Finding the share of Si replaced by Ge that gives CdSiAsP (Cc) a wanted lattice parameter b

The aim is to find the share of Si replaced by Ge at which CdSiAsP (Cc) has a lattice parameter b of 8.2870 Å, to within 0.0050 Å. Runs are made with r2SCAN in VASP. Only the following settings can be run: 0, 25, 50, 75 and 100 %.

Starting at 0 %, the value comes out as 8.2170 Å. First run: extreme setting, value too low. Only the settings on one side remain, so 25 % comes next. Result: 8.2407 Å. The linear estimate from the last two runs is about 74 %. The nearest setting that can be used is 75 %. It gives 8.2867 Å. That is close enough to the target 8.2870 Å, and the search ends after three runs.